**Setting the band gap of BN (zinc blende) through the biaxial strain in the (110) plane**

At what biaxial strain in the (110) plane does the band gap of BN (zinc blende) come to 5.67 eV, within 0.02 eV? The runs below, done with G0W0@PBE in VASP, answer this. The structures used here come from an earlier relaxation with PBEsol, not with the method used for these values. Keep in mind that we can run it at -3, -2, -1 and 0 %, and at no other setting.

I started at -2 %, which gave 5.83 eV. That is too high, and from one run alone it isn't clear which way to go, so the second run was at -3 %. It gave 5.68 eV. This result is close enough to 5.67 eV, so no further runs are needed. The search took two runs in total.